## Finding the biaxial strain in the (001) plane that gives In4Sb3I3 (P2/m) a set volume per atom

The volume per atom of In4Sb3I3 (P2/m) depends on the biaxial strain in the (001) plane. We look for the setting that gives 33.62 Å³, within 0.06 Å³. Each run uses PET-MAD-S 1.6 in UPET. The runs exist for -2.25, -1.5, -0.75 and 0 %, and for no other settings.

At 0 % the calculation gives 34.81 Å³. Physics points the way here: stretching a crystal usually gives it more volume. With the value too high, we pick -1.5 %. The result is 34.00 Å³.

The last two runs give a linear estimate of about -2.20 %. We choose -2.25 %, the closest setting, and find 33.60 Å³. This meets the target. At -2.25 % the value is 33.60 Å³, close enough to 33.62 Å³. The search takes three runs.